**Maximum zone-centre phonon frequency without LO shift of InP (wurtzite) as a function of strain along [0001] under uniaxial stress**

Problem: at which strain along [0001] under uniaxial stress does the maximum zone-centre phonon frequency without LO shift of InP (wurtzite) reach 317.2 cm⁻¹, within 1.0 cm⁻¹? Calculations with r2SCAN in the unnamed code answer this. The calculations are restricted to the settings 0, +1.5, +3 and +4.5 %.

Starting at 0 % gives 332.3 cm⁻¹. The first run used a setting at one end of the range, and its value was too high. Only settings on one side remain, so the next run uses +1.5 %. It gives 324.8 cm⁻¹. From the last two runs, a straight line puts the target near +3.0 %. Taking the closest setting, +3 %, gives 317.1 cm⁻¹. The result lies within the tolerance, and the search stops here, after three runs.

All runs are summarised below, in the order of execution.

| strain (%) | max. phonon at Γ, no LO shift (cm⁻¹) |
|---|---|
| 0 | 332.3 |
| 1.5 | 324.8 |
| 3 | 317.1 |